At what strain along [0001] under uniaxial stress is the volume per atom of Si5SnC6 (R3) equal to 11.08 Å³, within 0.01 Å³? We answer with PBEsol runs in VASP. We may compute the crystal at -3, -2, -1 and 0 % and at no other setting.

The first run, at 0 %, gives 11.16 Å³. So far the result is too high, and stretching a crystal usually gives it more volume. This points to −1 %, which gives 11.08 Å³. This is within the tolerance, and the search stops here, after two runs.